This page records a search among 12 crystals that contain indium for a basal-plane Drude plasma energy of 6.84 eV, within 0.10 eV. Each candidate is calculated in turn with PBEsol in the unnamed plane-wave code.

Values of Fermi velocity, known for each candidate from previous calculations, are summarised in the following table.

| candidate | mean Fermi velocity (×10⁵ m/s) |
|---|---|
| In2Rh (P4/mmm) | 7.2 |
| InAgAuSb (P3m1) | 9.7 |
| In2AsP (R-3m) | 7.1 |
| InNiAu2 (P4/mmm) | 5.3 |
| In2Cu (P4/mmm) | 11.5 |
| In2Ir (P4/mmm) | 8.1 |
| AlInP2 (R-3m) | 5.8 |
| InAu2Pd (P4/mmm) | 6.8 |
| InCuAu2 (I4/mmm) | 13.2 |
| InCuAu2 (P4/mmm) | 11.8 |
| InNiCu2 (P4/mmm) | 6.0 |
| InCu2Au (P4/mmm) | 11.3 |

Previous calculations on crystals that contain indium mostly show a higher basal-plane Drude plasma energy for those with a higher Fermi velocity. The search was guided accordingly.

The first candidate is InCuAu2 (P4/mmm), for which 8.28 eV is obtained. Since the value is too high, a lower Fermi velocity is looked for. In2Ir (8.1 ×10⁵ m/s) is chosen and gives 4.90 eV. The linear estimate from the last two results is a Fermi velocity of about 10.2 ×10⁵ m/s. The remaining candidate nearest to that is InAgAuSb, at 9.7 ×10⁵ m/s, and it gave 6.78 eV. Since the result lies within the tolerance of the target, the search among the crystals is ended here, after three runs.